# Crystals that contain bismuth: search for a crystal with the required effective electron mass

The task was to find which of 14 crystals that contain bismuth has an effective electron mass of 0.689 mₑ, within 0.050 mₑ. The effective electron mass was calculated for one candidate at a time with PBE in SIESTA 5.4.2. The table below records the minimum direct gap of each candidate, as obtained in earlier calculations.

```
candidate	structure	minimum direct gap (eV)
Cd2AgBiO4	Pmc2_1	1.163
Al4Bi2O9	Pbam	2.774
ScBiO3	Cm	2.390
Ba2TaBiO6	R-3	2.654
Na2Bi2SO3	Imm2	1.628
ScPb2BiO6	Imm2	0.949
AlBi3O6	R3	2.445
K4ZnBiAs	R3m	0.551
ScBiN2	C2/m	0.865
LaSc2BiO6	R32	1.812
LiHf2BiO6	C2/m	3.195
Na6BiSbO8	P2	0.936
Ca2BiBr	P-6m2	0.317
Y2BiSbO7	Imma	2.741
```

The choice was guided by earlier results for crystals that contain bismuth, among which a larger minimum direct gap mostly went with a larger effective electron mass.

The initial candidate, LaSc2BiO6, yielded an effective electron mass of 0.500 mₑ.

With the result too low, the search moved to a larger minimum direct gap: ScBiO3 (2.390 eV), which gave 0.405 mₑ.

For ScBiO3, the value went the wrong way despite the minimum direct gap. Other factors evidently played a part, and the search went on. Since the value fell short of the target, LiHf2BiO6 was chosen for its larger minimum direct gap of 3.195 eV. The result was 1.652 mₑ.

A linear estimate from the last two results placed the target near a minimum direct gap of 2.573 eV. The closest remaining candidate, Ba2TaBiO6 at 2.654 eV, returned 0.467 mₑ.

A straight line through the last two results put the target at a minimum direct gap of about 2.755 eV. Of the remaining candidates, Y2BiSbO7 came nearest (2.741 eV) and gave 0.652 mₑ.

The result met the target of 0.689 mₑ within the tolerance, so this was the crystal being sought.